Which of 11 point defects in crystals that contain gallium has a change in volume per atom of 0.845 %, within 0.100 %? To answer this, the change in volume per atom was calculated one candidate at a time using PBE+D3(BJ) in GPAW 26.7.0.

The table below gives the distance to the site's neighbours for each candidate, taken from earlier calculations.

| candidate | crystal structure | defect | mean distance to neighbours (Å) |
|---|---|---|---|
| Ga4SeS3 | P3m1 | I-doped, cell of 32 atoms | 2.8207 |
| Ga2TeSe | P6_3mc | Zn-doped, cell of 32 atoms | 2.5564 |
| GaSe | R3m | Sb-doped, −1% biaxial strain in the (0001) plane, cell of 28 atoms | 2.5825 |
| Ga4Te2SeS | P3m1 | 12.5% Si | 2.5940 |
| Ga8Te2Se5S | P3m1 | 16.7% Br | 2.6439 |
| Ga4Se3S | P3m1 | 16.7% I | 2.8931 |
| Ga4Te3Se | P3m1 | Bi-doped, cell of 32 atoms | 2.6981 |
| GaCuI4 | C2/m | 25% Si | 2.8800 |
| Ga8Se7S | Cm | Ge-doped, cell of 32 atoms | 2.5041 |
| Ga3InTe4 | P3m1 | 25% Cl, +2% biaxial strain in the (0001) plane | 2.5631 |
| Ga3InTe2Se2 | P3m1 | 16.7% Si | 2.6098 |

Since earlier results for point defects in crystals that contain gallium show that a larger distance to the site's neighbours generally comes with a larger change in volume per atom, this was used as a guide in the search.

The first candidate is I-doped Ga4SeS3, whose change in volume per atom comes out as 1.293 %. Because the last result is too high, Bi-doped Ga4Te3Se was taken next, as its distance to the site's neighbours of 2.6981 Å is smaller, and the calculation gives 1.123 %. The value is above the target, so the search moves to a candidate with a smaller distance to the site's neighbours. This is Ga8Te2Se5S with 16.7% Br, whose distance to the site's neighbours is 2.6439 Å, and it gives -0.650 %. Over three runs, no crystal with the desired properties turned up. According to the guiding rule and the values computed along the way, the distance to the site's neighbours of the wanted crystal ought to lie between 2.6439 Å and 2.6981 Å, but none of the remaining candidates does. The nearest value we reached was Bi-doped Ga4Te3Se's, at 1.123 %.